Question for this entry: at which biaxial strain in its plane does the mean nearest-neighbour distance of InSbTe3 (single layer) come to 2.9844 Å (within 0.0010 Å)? I answer it with PBE+D3(BJ) runs in Quantum ESPRESSO. My runs have to be done at one of 0, +0.8, +1.6 and +3.2 %.

At +0.8 % the result is 2.9815 Å.

The current value is too low, and stretching a crystal usually moves its atoms apart. That points me to +3.2 %, which came out at 3.0023 Å.

I picked +1.6 %, between +0.8 % and +3.2 %, because the target lies between their results. It gives 2.9884 Å.

End of search, no setting found. The results for the neighbouring settings +0.8 % and +1.6 % bracket 2.9844 Å, yet both miss the tolerance. Best is +0.8 %, giving 2.9815 Å. By linear interpolation the target would sit near +1.14 %.